### Screening crystals that contain molybdenum for a given density of states near the Fermi level

Which of 13 crystals that contain molybdenum has a density of states near the Fermi level of 1.049 states/eV per atom, within 0.030 states/eV per atom? The density of states near the Fermi level is calculated for one candidate at a time, with PBE in VASP. The crystal structures had been relaxed with r2SCAN before these calculations.

The table below gives the known mean atomic mass of every candidate.

| candidate | structure | mean atomic mass (u) |
|---|---|---|
| RuMoN2 | P3m1 | 56.26 |
| AlMo3 | Immm | 78.71 |
| NbMo3N4 | P4/mmm | 54.60 |
| Ta2NbWMo2 | Cmm2 | 138.42 |
| Rh3Mo2 | P-3m1 | 100.13 |
| Ru9Mo | P-6m2 | 100.56 |
| CsHgMoS4 | F-43m | 79.67 |
| NbMoN2 | P-3m1 | 54.22 |
| ZrMoSi | P-62m | 71.75 |
| Ti3MoSi4 | Pm | 43.99 |
| K2TiMoO6 | P4/mmm | 31.80 |
| CuRuMo2 | P4mm | 89.13 |
| Ru3Mo2 | P-3m1 | 99.02 |

Earlier results for crystals that contain molybdenum suggest a rule. A higher mean atomic mass mostly comes with a higher density of states near the Fermi level. Candidates were chosen with this in mind.

1. The search begins with NbMoN2, which gives 0.397 states/eV per atom.
2. This is too low. A crystal with a higher mean atomic mass is next. This is Rh3Mo2, with a mean atomic mass of 100.13 u. It gives 1.352 states/eV per atom.
3. By a linear estimate, the target lies at a mean atomic mass of about 85.56 u. The nearest candidate left is CuRuMo2 (89.13 u). It gives 1.041 states/eV per atom.

This crystal is therefore the one sought.